We determine at what pressure the lattice parameter a of KLiTa2O6 (R32) comes to 5.460 Å within a tolerance of 0.003 Å. The calculations are carried out with PET-MAD-S 1.6+D3(BJ) in UPET. The setup permits computations at 0, 1.5, 3 and 4.5 GPa, and no further settings are included in the series.

The search opens with a run at 0 GPa, which gives 5.483 Å. As the current result is too high and pressure usually shortens the lattice parameters, the search continues on the side this indicates, with 3 GPa. That run gives 5.437 Å. Fitting a straight line to the last two results suggests a setting of about 1.5 GPa. The run at 1.5 GPa, which is closest to this estimate, gives 5.459 Å. Since this falls inside the tolerance, the search ends, after three runs in total.